### The pressure at which CSO (R3m) reaches a chosen band gap

At which pressure does the band gap of CSO (R3m) reach 7.306 eV, within 0.080 eV? Calculations with DD-r2SCANH in VASP 6.6.1 answer this. All crystal structures had first been relaxed with HSE06+D3, and the calculations start from these. Keep in mind that the crystal can be computed at 0, 1.5, 3 and 4.5 GPa only.

The first run, at 0 GPa, gives 8.646 eV. Next comes 3 GPa, which gives 7.329 eV. It is chosen because the first run, made at the extreme setting, gave a value that was too high, so only settings on the opposite side are left to try. The search is therefore complete after two runs, with the result within the tolerance.